# Which of the crystals that contain nickel has the wanted density

Among 10 crystals that contain nickel, we look for a density of 5.726 g/cm³ with a tolerance of 0.200 g/cm³. The density of each candidate is calculated with PBEsol in VASP, one at a time. The following table shows each candidate with its known mean atomic mass.

```
candidate    structure  mean atomic mass (u)
Nb3Ni4WSi4          Pm                  67.5
TiNi2IrSi8        Cmmm                  48.5
MgZnNi2        Heusler                  51.8
Fe2Co6NiSi3     I4/mmm                  50.7
InNi2         P6_3/mmc                  77.4
Mn5Co4Ni        P4/mmm                  56.9
Al2NiRu           P4mm                  53.4
Ti3Ni             R-3m                  50.6
Co3NiPtRu5        P4mm                  93.6
NiIrSiGe        Pmc2_1                  87.9
```

The choice is guided by earlier results for crystals that contain nickel. In these, the crystals with a higher mean atomic mass mostly also have a higher density.

Starting with Co3NiPtRu5, we obtain 12.655 g/cm³. The value exceeds the target, so a crystal with a lower mean atomic mass comes next. For TiNi2IrSi8, with 48.5 u, the result is 5.670 g/cm³. No further crystals need to be checked, because this result is within the tolerance. This crystal is the one that was looked for.